The aim is to determine the biaxial strain in the (0001) plane for which AlGa2InO6 (R3) attains a strain normal to the plane of -0.72 %, within a tolerance of 0.07 %. The calculations are carried out in VASP 6.6.1 with PBE. Calculations are available only at the following settings: -1, -0.5, +0.5 and +1 %.

The first run, at -1 %, gives 0.72 %. So far the result is too high. It is known that a crystal that is stretched in a plane usually gets thinner across it. The search therefore moves to +0.5 %, which yields -0.35 %. A linear estimate based on the last two results places the target near +1.02 %. The closest setting that can be used is +1 %, and it yields -0.69 %. This lies within the tolerance around the target of -0.72 %, and the search ends after three runs.